**A target effective electron mass among crystals that contain mercury**

One at a time, 8 crystals that contain mercury are calculated with r2SCAN in VASP 6.6.1 until one gives an effective electron mass of 0.085 mₑ within 0.008 mₑ.

The table below lists the band gap of each candidate, known from earlier calculations.

| candidate | structure | band gap (eV) |
|---|---|---|
| Cs2Y2Hg2Se5S | Amm2 | 1.91 |
| Zn2Hg2PbS5 | Imm2 | 1.27 |
| ZnHgS2 | Pmc2_1 | 0.97 |
| Ga3InHg2Se8 | C2 | 1.25 |
| ZnCd2HgS4 | P1 | 1.19 |
| Cd3HgSe2S2 | Cm | 0.76 |
| CaZnHgS3 | P3m1 | 1.16 |
| CdHgS2 | Pca2_1 | 0.68 |

For crystals that contain mercury, earlier results show that a larger band gap mostly goes with a larger effective electron mass. This trend guides the choice of the next candidate.

Starting with Zn2Hg2PbS5 yields 0.475 mₑ. Since the value is too high, CdHgS2 is tried next, having a smaller band gap of 0.68 eV. It yields 0.083 mₑ. This identifies the crystal sought, which concludes the search.